## Finding the strain along [100] under uniaxial stress that gives TiAlCoPt (Pmmm) a chosen density of states near the Fermi level

The strain along [100] under uniaxial stress is varied for TiAlCoPt (Pmmm). The aim is a density of states near the Fermi level of 0.96 states/eV per atom, with a tolerance of 0.01 states/eV per atom. CP2K 2026.2 computes each run with PBE. Only the following settings can be computed: -2, -1, 0, +1 and +2 %.

At 0 %, the first run yields 0.90 states/eV per atom. This is too low. One run does not show which way to go. A second run at -1 % gives 0.96 states/eV per atom. That lies within the tolerance. The search took two runs.